**Searching crystals of space group R3m for a given mean nearest-neighbour distance**

Which of 12 crystals of space group R3m has a mean nearest-neighbour distance of 2.34 Å, within 0.02 Å? I calculate the mean nearest-neighbour distance with PBE in VASP, one candidate at a time.

The mean atomic mass of each candidate is already known and is listed below.

| candidate | mean atomic mass (u) |
|---|---|
| AlGa3SbAsP2 | 61.85 |
| Si3C | 24.07 |
| Si3Ge5Sn2 | 68.48 |
| Al4AsP3 | 34.47 |
| SiSn3C | 79.25 |
| Y3Sc3InN7 | 43.89 |
| Mg3PbTe2Se2 | 86.66 |
| Si3Ge2 | 45.90 |
| ZnGeAsP | 60.98 |
| NaLiICl | 48.07 |
| Cd4Te3Se | 113.93 |
| GaCu3Ag3Sb | 88.22 |

Earlier results on crystals of space group R3m link a higher mean atomic mass to a larger mean nearest-neighbour distance in most cases, and I rely on that when picking candidates. I begin the search with AlGa3SbAsP2 and obtain a mean nearest-neighbour distance of 2.44 Å. The result lies above the target. Next I take Si3Ge2, with a lower mean atomic mass of 45.90 u, and obtain 2.40 Å. To bring the value down, I go to a crystal with a lower mean atomic mass: Y3Sc3InN7 (43.89 u). It gives 2.34 Å. This candidate is the one I wanted, found after three runs.